This search finds the strain along [0001] under uniaxial stress that gives HfSeS (P3m1) a volume per atom of 24.964 Å³, within 0.050 Å³. Each run is an optB88-vdW calculation in CP2K. The accessible settings are limited to 0, +1.5, +3 and +4.5 %.

Run one, at +3 %: 24.646 Å³.
The current value is too low, and stretching a crystal usually gives it more volume. This points to +4.5 % as the next setting. It gives 24.982 Å³.
This is within the tolerance, so the search ends.